For Cd4Te3Se (P-43m), the biaxial strain in the (111) plane giving a density of 5.733 g/cm³ within 0.020 g/cm³ is sought through Stillinger-Weber calculations in LAMMPS. Within this study, simulations are restricted to -3, -1.5, 0, +1.5 and +3 %.

At 0 %, the initial calculation yields 5.852 g/cm³. Physical reasoning sets the next step: stretching a crystal usually lowers its density. As the value is too high, the search continues at +3 % and obtains 5.634 g/cm³. The linear estimate from the last two runs is about +1.6 %. At +1.5 %, nearest to it, the result is 5.740 g/cm³. This value is within the tolerance, and the search stops here after three runs.

For reference, each run is given below in chronological order.

| strain (%) | density (g/cm³) |
|---|---|
| 0 | 5.852 |
| 3 | 5.634 |
| 1.5 | 5.740 |